Among 13 crystals of space group P-6m2, we look for one whose Young's modulus equals 89.02 GPa, within 20.00 GPa, calculating one candidate after another with MACE-MPA-0 in MACE.

The table below collects the volume per atom of the candidates from earlier calculations.

| candidate | volume per atom (Å³) |
|---|---|
| Co7Si4 | 11.4 |
| GaFe2Si | 14.0 |
| TaNb2CN2 | 11.1 |
| ThLuAl6 | 20.3 |
| MnAl9HgMo | 17.1 |
| PtRu7 | 14.1 |
| TaVBe2C2 | 8.5 |
| CoAg3 | 16.4 |
| ScTaGeO | 14.4 |
| SrCaO2 | 15.9 |
| Al2Ni3Cu | 11.9 |
| Cr3Fe3Bi2 | 16.4 |
| CoRu2Mo | 13.6 |

The choice follows a trend in earlier results for crystals of space group P-6m2: where the volume per atom is larger, the Young's modulus is mostly lower.

The search begins with PtRu7. Its Young's modulus comes out at 464.34 GPa. The result lies above the target. We move to a larger volume per atom and take MnAl9HgMo (17.1 Å³), which yields 39.91 GPa. Since the value is too low, the next choice is SrCaO2, with a smaller volume per atom of 15.9 Å³. The calculation returns 118.29 GPa. Since the value is too high, the next choice is CoAg3, with a larger volume per atom of 16.4 Å³. The calculation returns 88.99 GPa. This meets the target of 89.02 GPa, and the search stops after four runs.